To find the share of S replaced by Te at which WMoSeS3 (single layer) had a mean nearest-neighbour distance of 2.427 Å, within 0.010 Å, a series of r2SCAN calculations was run in VASP 6.6.1. Runs were possible at 0, 33.3, 66.7 and 100 % and at no intermediate or further settings.

The first value obtained, at 100 %, was 2.634 Å. Since the first run was at the limit of the range and gave too high a value, every remaining candidate lay on one side of it. The following run used 33.3 % and returned 2.483 Å. A straight line through the last two runs reached the target at about 9 %. The nearest available setting was 0 %, which gave 2.423 Å. This met the target within the tolerance, which concluded the search.